## Finding the strain along [111] under uniaxial stress that gives SrCa3F8 (Pm-3m) a prescribed minimum optical phonon frequency

The question to be answered is at which strain along [111] under uniaxial stress the minimum optical phonon frequency of SrCa3F8 (Pm-3m) reaches 118 cm⁻¹, within 1 cm⁻¹. It is answered by calculations with PBEsol in VASP 6.6.1. Only a limited set of settings is available for the calculations, namely 0, +1, +2 and +3 %.

At +2 %, the calculation yields 110 cm⁻¹. This is too low, and from a single run the direction of the next step cannot be known. A second run is therefore made at +3 %, giving 102 cm⁻¹. A straight line through the last two runs reaches the target at about +1.0 %. The nearest available setting is +1 %, which gives 115 cm⁻¹. A further step in the same direction is needed. At 0 %, the calculation gives 118 cm⁻¹. The result agrees with the target within the tolerance, so the search is stopped after four runs.